# Finding the share of Te replaced by S that gives CrSiTe3 (single layer) the wanted formation energy

This search concerns CrSiTe3 (single layer). We want the share of Te replaced by S at which its formation energy is -0.63 eV/atom, within 0.02 eV/atom. All runs use PBE in Quantum ESPRESSO. Only the settings 0, 16.7, 66.7, 83.3 and 100 % can be used for the runs.

First we calculate at 83.3 %. This gives -0.53 eV/atom.

The value is too high. We do not yet know the direction. A second run at 16.7 % gives -0.23 eV/atom.

The step made things worse. We switch to 100 %, on the other side. This gives -0.62 eV/atom.

This lies within the tolerance. The search took three runs.